## Search for a target transverse speed of sound among crystals of space group I-4

For 9 crystals of space group I-4, the question is which one reaches a transverse speed of sound of 4.30 km/s within 0.10 km/s. One candidate after another is calculated with PET-OMAD-S+D3(BJ), using UPET. Earlier calculations give the mean nearest-neighbour distance of each candidate, as listed below.

```
candidate   mean nearest-neighbour distance (Å)
Zn2SiGeSb4                               2.5744
CaMgPb2P4                                2.5766
LiAlSi2N4                                1.7883
CaMgAlAgS4                               2.3525
AlAgSi2N4                                1.8262
InPS4                                    2.1199
AlCuSi2N4                                1.7961
Zn2SiGeP4                                2.2692
Al5AsP4                                  2.3564
```

Earlier results for crystals of space group I-4 show that those with a larger mean nearest-neighbour distance mostly have a lower transverse speed of sound, and this guides the choice.

As a starting point, InPS4 is calculated, giving a transverse speed of sound of 2.34 km/s.

This is too low, so a crystal with a smaller mean nearest-neighbour distance comes next: LiAlSi2N4, whose mean nearest-neighbour distance is 1.7883 Å. It gives 6.04 km/s.

A larger mean nearest-neighbour distance is needed after this high result, and AlAgSi2N4, at 1.8262 Å, is calculated next, giving 4.36 km/s.

Since its value falls within the tolerance, this crystal is the one sought.